Worked example: choosing among crystals of space group R3m that contain phosphorus by lattice parameter a

The task is to pick from 8 crystals of space group R3m that contain phosphorus the one whose lattice parameter a comes within 0.010 Å of 4.026 Å. Calculations with RPBE in SIESTA are run for one candidate at a time.

Each candidate is listed below together with its mean atomic mass, which is known beforehand.

```
candidate  mean atomic mass (u)
GaAlP2                    39.66
Al8As5P3                  42.71
InBP2                     46.89
Al5As3P2                  42.16
Al2PN                     24.74
GaIn3P4                   67.26
AlInP2                    50.94
Al2AsP                    39.96
```

Earlier results for crystals of space group R3m that contain phosphorus show that those with a higher mean atomic mass mostly have a larger lattice parameter a, and we use this to guide the choice among the candidates.

Beginning with Al2AsP, we find 4.012 Å. Since the result is too low, we choose Al5As3P2, whose mean atomic mass of 42.16 u is higher. The calculation gives 4.029 Å. The result meets the condition, so this is the crystal sought, found after two runs.